Calculations with LDA in SIESTA 5.4.2 were made to find at which biaxial strain in the (0001) plane the maximum zone-centre phonon frequency without LO shift of SiC (P-6m2) would come to 989 cm⁻¹, with a tolerance of 7 cm⁻¹. Only the settings 0, +1.2, +2.4 and +3.6 % were open to calculation.

The search began at 0 %, where the value came out at 1032 cm⁻¹. The first run used the extreme setting at one end of the available range, and its value was already too high. Only settings on one side of it could therefore bring the value down, and the next run used +2.4 %, which gave 942 cm⁻¹. A straight line through the two most recent runs met the target at roughly +1.1 %. Since +1.2 % was the nearest available setting, it was taken next. It gave 986 cm⁻¹. It fell within the tolerance, so the search stopped at this point.